The pressure at which the minimum direct gap of KH (rock salt) reaches 3.528 eV, within 0.006 eV, is sought by calculations with revPBE in FLEUR MaX-R8.1. The geometries were taken from an earlier relaxation with PBEsol. Calculations are available for 0, 1.5, 3 and 6 GPa only.

At 0 GPa, the first run yields 3.651 eV. A value that is too high was obtained in the first run, which used the extreme setting. Only one side is therefore left, and 3 GPa is run next, giving 3.611 eV. Since the last step fell short, the setting is moved further in the same direction, to 6 GPa. This yields 3.530 eV. This is within the tolerance, and the search is ended.